We had 13 films with (100) faces and wanted one with a work function of 5.18 eV, give or take 0.06 eV. Each candidate took its own PBEsol calculation in GPAW, one after the other.

Here is the mean nearest-neighbour distance for each candidate, as known from earlier calculations.

| candidate | crystal structure | film | mean nearest-neighbour distance (Å) |
|---|---|---|---|
| VAl3(100) | I4/mmm | 7.5 Å | 2.643 |
| AuBiTe4(100) | P2/m | 17.6 Å | 2.800 |
| SrCu2O3(100) | Pmmn | 5.9 Å | 2.003 |
| Zr5Ti3Nb2(100) | – | 8 Å, Nb at the surface | 2.811 |
| Al5Ga(100) | C2/m | 12.0 Å | 2.796 |
| Si3GeC2(100) | Imm2 | 4.7 Å | 1.954 |
| AlInBAs3(100) | Imm2 | 7.6 Å | 2.304 |
| In(100) | I4/mmm | 11.5 Å | 3.195 |
| Al3Sn(100) | I4/mmm | 4.3 Å | 2.877 |
| NbIrSi(100) | Pnma | 6.4 Å | 2.453 |
| NbSiAs(100) | P4/nmm | 7.0 Å | 2.558 |
| BaZn2Sn2(100) | P4/nmm | 4.7 Å | 2.808 |
| NaGa4(100) | – | 8 Å, Ga at the surface | 2.690 |

The choice was guided by earlier results for films with (100) faces, where those with a larger mean nearest-neighbour distance mostly had a smaller work function.

The search began with Al3Sn(100), at 4.48 eV.

To bring the value up, the next pick had a smaller mean nearest-neighbour distance. It was NbIrSi(100), whose mean nearest-neighbour distance was 2.453 Å, and the result was 4.88 eV.

We drew a straight line through the last two points, which hit the target at a mean nearest-neighbour distance of about 2.135 Å. The closest remaining candidate was SrCu2O3(100) (2.003 Å), and it came out at 4.12 eV.

For SrCu2O3(100) the value went the wrong way, which showed that mean nearest-neighbour distance did not tell the whole story. The search continued. With the result below the target, we chose Si3GeC2(100), which had a smaller mean nearest-neighbour distance at 1.954 Å, and got 5.21 eV.

That result met the target, and we were done after four runs.